To find the biaxial strain in the (100) plane at which Cd3Ni4Si3 (Pm) had a density of 7.48 g/cm³, within 0.01 g/cm³, a series of PBEsol calculations was run in VASP. The calculations were restricted to the settings 0, +0.8, +1.6 and +2.4 %, and no other values were accessible.

The first value obtained, at 0 %, was 7.52 g/cm³.

The result up to this point had been too high. As stretching a crystal usually lowers its density, +0.8 % lay on the side that should correct this, and it gave 7.48 g/cm³.

Since this fell within the tolerance, the search stopped after two runs.